Using WC in Quantum ESPRESSO, we calculate the volume per atom of MgZnO2 (P-6m2) at several settings of the pressure, looking for the one that gives 11.199 Å³ within 0.020 Å³. Runs are available at 0, 1.5, 3 and 4.5 GPa and at no other settings.

Our starting point is 3 GPa, which gives 10.980 Å³.

It helps to recall that pressure lowers the volume per atom. With the value too low, this points us toward 0 GPa, which gives 11.199 Å³. This is within the tolerance of the target, so the search ends here after two runs.